**Screening crystals of two elements for a target minimum direct gap**

Calculations with LDA in Quantum ESPRESSO 7.5, one candidate at a time, are used to find which of 9 crystals of two elements has a minimum direct gap of 2.097 eV, allowing 0.100 eV. All values refer to crystal structures that were relaxed beforehand with r2SCAN+D3(BJ).

The following table gives the known mean atomic mass for every candidate.

```
candidate,structure,mean atomic mass (u)
GeBr4,P-43m,78.4
RuO4,C2/c,33.0
YCl3,C2/m,48.8
SeI,Aea2,102.9
CF4,C2/c,17.6
SiH,P-3m1,14.5
GaS,P6_3/mmc,50.9
MgCl2,Pmma,31.7
SnI4,P-43m,125.3
```

Earlier results for crystals of two elements offer a useful guide: among them, a higher mean atomic mass mostly goes with a smaller minimum direct gap. That pattern shapes the choice of which candidate to try.

To start with, RuO4 is calculated and gives 2.449 eV. Since the value is above the target, the search moves to a crystal with a higher mean atomic mass, namely YCl3 (48.8 u), which gives 4.418 eV. YCl3 breaks the rule of thumb by moving away from the target, so more than the mean atomic mass must be at work. The search continues nonetheless. Being too high, the result points towards a higher mean atomic mass, so GeBr4 is tried next. Its mean atomic mass is 78.4 u, and it yields 2.156 eV. This is within the tolerance of the target value, so this crystal is the answer.